## The volume per atom of HgCdTe2 (P3m1) and the share of Cd replaced by Zn needed to reach a given value

For HgCdTe2 (P3m1), we look for the share of Cd replaced by Zn that brings the volume per atom to 33.6 Å³, allowing a deviation of 0.2 Å³, and we do so by running PBEsol calculations in VASP. The calculations, however, can be carried out only at 0, 25, 50, 75 and 100 %, so any answer has to come from among these settings.

The search opens with a run at 75 %, which gives 32.0 Å³.

Since the result is too low and one point does not reveal the direction, we try 50 % next and obtain 32.8 Å³.

The straight line through the two most recent runs crosses the target at about 25 %. Taking the closest available setting, 25 %, we find 33.6 Å³.

Since this is within the tolerance of the target, the search ends at this point.

To summarise the procedure, the table lists every run described so far, in the sequence in which it was performed.

| share replaced (%) | volume per atom (Å³) |
|---|---|
| 75 | 32.0 |
| 50 | 32.8 |
| 25 | 33.6 |